# Finding the pressure at which HfSnSe3S (P3m1) reaches a set mean nearest-neighbour distance

For HfSnSe3S (P3m1), the pressure is sought that brings the mean nearest-neighbour distance to 2.5973 Å, within 0.0010 Å, using LDA calculations in GPAW. The accessible settings are limited to 0, 1.5, 3 and 4.5 GPa.

Starting at 0 GPa, the value is 2.6237 Å. So far the result is too high. Because pressure usually brings the atoms closer together, the search moves to 1.5 GPa. The result there is 2.6144 Å. A straight line through the two latest results meets the target near 4.3 GPa, so the next run uses 4.5 GPa and gives 2.5970 Å. The value falls within the tolerance, and no further runs are needed.